### Controlling the in-plane stress of Si7Sn5 (P3m1) with the biaxial strain in the (10-10) plane

The question is at which biaxial strain in the (10-10) plane the in-plane stress of Si7Sn5 (P3m1) reaches -1.55 GPa, within 0.20 GPa. I answered it with GFN1-xTB calculations in tblite 0.8.0. Runs are restricted to the following settings: -1.6, -0.8, +0.8 and +1.6 %.

I started at -0.8 %, which gives -0.89 GPa. So far the value is too high. The next setting follows from the fact that more stretching needs more tensile stress, which points to -1.6 %. Its result is -1.67 GPa.

With this result inside the tolerance, the search is complete after two runs. The runs, interpolated, place exactly -1.55 GPa at around -1.477 %.